At which pressure does the density of In2PN (P3m1) reach 5.528 g/cm³, within 0.010 g/cm³? Calculations with PBE in VASP 6.6.1 answer this. We can run at 0, 1, 2 and 3 GPa. No other settings are possible.

At 0 GPa, the first run yields 5.432 g/cm³. The current value is too low. The next setting follows from physics, because pressure raises the density. We choose 1 GPa. It yields 5.502 g/cm³.

The last step went the right way but not far enough. The next run goes further, to 3 GPa. It gives 5.628 g/cm³. Since the target falls between the results at 1 GPa and 3 GPa, 2 GPa comes next. There the value is 5.568 g/cm³. Between 1 GPa and 2 GPa the result passes the target of 5.528 g/cm³. Still, neither setting comes within the tolerance. We report 1 GPa, with 5.502 g/cm³, as the closest. The target would be reached at about 1.4 GPa on a straight line between them.